**On the biaxial strain in the (001) plane required for a target volume per atom in Cd2TeSe (P-4m2)**

This section determines the biaxial strain in the (001) plane at which the volume per atom of Cd2TeSe (P-4m2) reaches 31.778 Å³, within 0.060 Å³. The answer is obtained from PBE calculations in VASP 6.6.1. The available runs are restricted to the settings -4.5, -3, -1.5 and 0 %.

The initial run is made at 0 % and gives 32.942 Å³.

As the current value is too high and stretching a crystal usually gives it more volume, the search moves to -1.5 %. The result there is 32.603 Å³.

Drawing a straight line through the two most recent results gives about -5.2 % for the target. The run at -4.5 %, the nearest available setting, gives 31.815 Å³.

This lies within the tolerance, and the search is complete after three runs.